We want the pressure at which GaIn3Sb2P2 (Cmm2) has a change in volume per atom of −4.7 %, with a tolerance of 0.2 %. Each run is a PBEsol calculation in the unnamed plane-wave code. Only the following settings can be used in a run: 1, 2, 3 and 4 GPa.

The first setting tried is 1 GPa, which gives −1.7 %. The result of the first run, made at the edge of the range of settings, was above the target. This leaves settings on one side only. Of these, 3 GPa is run next, with the result −4.8 %. This is within the tolerance, so the search ends.